Using VASP with PBE+D3(BJ), we search for the pressure that brings the change in volume per atom of AlB3N4 (Pmm2) to −5.517 % within 0.200 %. The accessible settings are restricted to 0.5, 1, 1.5 and 2 GPa.

The first run, at 0.5 GPa, gives −1.647 %.

The opening run at an extreme setting came out too high, which leaves settings on one side only. At 1.5 GPa, the value is −4.356 %.

The linear estimate is about 1.93 GPa. Its nearest available setting, 2 GPa, returns −5.458 %.

This meets the target of −5.517 % within tolerance, ending the search after three runs.